For GaN (wurtzite), we look for the biaxial strain in the (0001) plane that gives a band gap of 2.82 eV within 0.04 eV. The band gap is calculated with HSE06@PBE, using GPAW. Before these calculations, the structures had been relaxed with PBE, which is a different method. Runs can be done at 0, +1.5, +3 and +4.5 %, and at no other setting.

Starting at 0 %, the calculation gives 2.93 eV. The result of the first run, made at the edge of the range of settings, was above the target. This leaves settings on one side only. Of these, +1.5 % is run next, with the result 2.72 eV. Here the search stops without success. The closest result is 2.72 eV, from +1.5 %. It is one of two neighbouring settings, 0 % and +1.5 %, whose results lie on either side of the target of 2.82 eV. Neither is within the tolerance. A straight line between these two results meets the target at about +0.8 %.